## Which value of the pressure brings Si3P4 (P6_3/m) to the wanted change in volume per atom

My goal was a change in volume per atom of -4.4 % for Si3P4 (P6_3/m), within 0.2 %, by adjusting the pressure. I did the calculations in ABINIT at the RPBE level. I can't choose the setting freely. The runs can be done at 1, 2, 3 and 4 GPa and at no other values.

My first run, at 1 GPa, gave -1.3 %. The value from my first run was too high, and that run had used the last setting available in that direction. That left one side only, so I tried 3 GPa and got -3.7 %.

The last two runs, joined by a straight line, point to about 3.6 GPa. I went with 4 GPa, the closest I could do, which gave -4.9 %. I ended without a setting that works. 3 GPa and 4 GPa are adjacent settings whose results bracket -4.4 %, yet both miss the tolerance. 4 GPa comes closest at -4.9 %, and interpolating linearly puts the target near 3.6 GPa.